This section determines the biaxial strain in the (0001) plane at which TiCd2SnO6 (R3) attains a strain normal to the plane of -0.9 %, within 0.2 %, using PBEsol calculations carried out in VASP 6.6.1. Calculations are available at -2, -1, +1 and +2 % and at no other settings.

Starting at -1 % gives a value of 1.1 %. So far the result is too high. It is known that a crystal that is stretched in a plane usually gets thinner across it, and this points the search toward +2 %. The value there is -2.1 %.

According to a straight line through the two most recent results, the target lies at about +0.9 %. Since the nearest setting available is +1 %, the next run is made there and gives -1.0 %. With this result inside the tolerance, the search stops here, having taken three runs.